Finding a target ionisation energy among films that contain mercury

Which of 11 films that contain mercury has an ionisation energy of 5.034 eV, within 0.020 eV? The ionisation energy is calculated for one candidate at a time with LDA in VASP. Before these calculations, each structure had been relaxed with PBEsol.

For each candidate, the band gap is known from earlier calculations. The values follow.

```
candidate,crystal structure,film,band gap (eV)
Hg2TeSe(110),Pmc2_1,3.9 Å,0.862
Hg2SeS(11-20),P3m1,4.3 Å,1.387
Hg2TeS(11-20),P3m1,8.8 Å,0.788
ScGaHgO4(11-20),R3m,5.0 Å,2.372
Hg6Te5Se(010),Cm,13.7 Å,0.170
HgCdSe2(11-20),P3m1,8.7 Å,1.022
MgZnHgTe3(100),Imm2,11.2 Å,1.121
Zn3CdHgSe5(100),Imm2,8.2 Å,1.100
CdHgTeSe(11-20),P3m1,6.7 Å,1.201
HgSe(10-10),P3_121,9.8 Å,0.932
Ga2HgSe2(010),C2/m,9.3 Å,0.746
```

For films that contain mercury, the band gap and the ionisation energy mostly rise together. Earlier results show this. The choice of the next candidate follows it.

The search starts with Ga2HgSe2(010). The result is 5.213 eV.

The result is above the target. The next candidate should have a smaller band gap. Hg6Te5Se(010), at 0.170 eV, gives 5.045 eV.

This crystal is the match. The search took two runs.